At which pressure does the volume per atom of TaVN2 (P4/mmm) reach 9.558 Å³, within 0.010 Å³? I answer this with PBEsol calculations in VASP. Available settings: 0, 2.5, 5 and 10 GPa. Calculations at other settings are not possible.

I start at 0 GPa and obtain 9.627 Å³.

So far the result is too high. Because pressure lowers the volume per atom, the next run used 5 GPa. It gives 9.494 Å³.

From a straight line through the last two points, the target lies at roughly 2.6 GPa. I use 2.5 GPa and get 9.559 Å³.

With 9.559 Å³ at 2.5 GPa, the target of 9.558 Å³ is met, using three runs in all.